**Exercise: tuning the mean nearest-neighbour distance of V3Sn (Pm-3n) through the share of V replaced by Nb**

The mean nearest-neighbour distance of V3Sn (Pm-3n) depends on the share of V replaced by Nb. We look for the share of V replaced by Nb at which it equals 2.6688 Å, within 0.0100 Å. All runs use PET-MAD-S 1.6 in UPET. Only the settings 0, 16.7, 66.7, 83.3 and 100 % are available for the calculations.

We begin at 83.3 %. The result is 2.6949 Å. This is too high. One run alone does not tell us which way to go, so we try 100 %. It gives 2.7363 Å. We draw a straight line through the last two results. It meets the target near 73 %. We run at 66.7 %, the closest setting, and get 2.6623 Å. This lies within the tolerance, so we are done.